Calculations with PET-OMat-S in UPET are used to find the biaxial strain in the (111) plane at which the mean nearest-neighbour distance of LiF (rock salt) is 2.0241 Å, within 0.0009 Å. Only the settings -0.5, 0, +0.5 and +1 % are accessible to the calculations.

The search begins at 0 %, where the value is 2.0304 Å.

The current value is too high. It is known that stretching a crystal usually moves its atoms apart. The search therefore moves to -0.5 %, which yields 2.0245 Å.

This value meets the target of 2.0241 Å within the tolerance, and no further run is needed.